Finding a crystal with a set volume per atom among crystals that contain magnesium

Of 13 crystals that contain magnesium, we looked for one with a volume per atom of 22.0 Å³ to within 0.6 Å³, calculating the volume per atom with PET-OMat-S in UPET for one candidate at a time.

Each candidate's mean atomic mass, known beforehand, is listed here.

| candidate | structure | mean atomic mass (u) |
|---|---|---|
| MgCd3S4 | Cmmm | 61.22 |
| MgSiP2 | R-3m | 28.58 |
| LiMg2O4 | Imma | 17.08 |
| MgCuP | P6_3/mmc | 39.61 |
| MgHf | WC type | 101.40 |
| Mg4CdS5 | P3m1 | 36.99 |
| MgPbSe2 | I4/mcm | 97.36 |
| MgCdSeS | Cm | 61.94 |
| MgCd2SeS2 | P3m1 | 65.37 |
| MgGaInO4 | Imma | 38.98 |
| MgCo6Sn6 | P6/mmm | 83.86 |
| MgCuSe2 | R3m | 61.45 |
| Mg6Zn2AlN | P4/mmm | 31.76 |

Earlier results for crystals that contain magnesium showed that those with a higher mean atomic mass mostly had a larger volume per atom, and this guided the choice. The volume per atom of Mg4CdS5, the first candidate, was 23.7 Å³. The result was above the target, so Mg6Zn2AlN came next, at a lower mean atomic mass of 31.76 u. It gave 21.6 Å³. It met the target of 22.0 Å³, so no further crystals were examined.